**The effective hole mass of crystals of space group Pbcn: a screening study**

The search covers 8 crystals of space group Pbcn, with a target effective hole mass of 0.250 mₑ and a tolerance of 0.030 mₑ. The effective hole mass of one candidate at a time is calculated with PBEsol in VASP.

Previously calculated values of band gap are as follows.

| candidate | band gap (eV) |
|---|---|
| ZnTe2O5 | 2.282 |
| MgNb2O6 | 3.649 |
| SiO2 | 5.592 |
| Os2Si3 | 0.840 |
| NbAlO4 | 2.735 |
| TiO2 | 2.629 |
| GeO2 | 1.900 |
| LaSbO4 | 3.077 |

The choice of candidates follows a trend seen in earlier results for crystals of space group Pbcn, where a larger band gap mostly goes with a larger effective hole mass.

First, SiO2 is calculated. Its effective hole mass is 1.005 mₑ. The value lies above the target, so LaSbO4, whose band gap is smaller at 3.077 eV, is calculated next. It gives 1.313 mₑ. The result for LaSbO4 moved away from the target, contrary to the working rule, so the band gap does not determine the outcome alone. The search continues. Since the value exceeds the target, a crystal with a smaller band gap is chosen next. This is Os2Si3, at 0.840 eV, which gives 0.257 mₑ. This crystal therefore meets the criterion, and the search stops after three runs.